Calculations with VASP 6.6.1 at the PBE level are used to find the pressure at which TiTaRu2 (P4/mmm) has a volume per atom of 14.78 Å³ ± 0.02 Å³. Runs exist for 0, 2, 4 and 8 GPa only. Other settings are not covered.

A first calculation at 0 GPa gives 15.28 Å³.

Value so far: too high. Physically, pressure lowers the volume per atom. The search therefore moves to 2 GPa, with the result 15.14 Å³.

A straight line through the last two runs reaches the target at about 7.1 GPa. The nearest available setting is 8 GPa, which gives 14.79 Å³.

The result matches 14.78 Å³ within the tolerance. The search ends after three runs.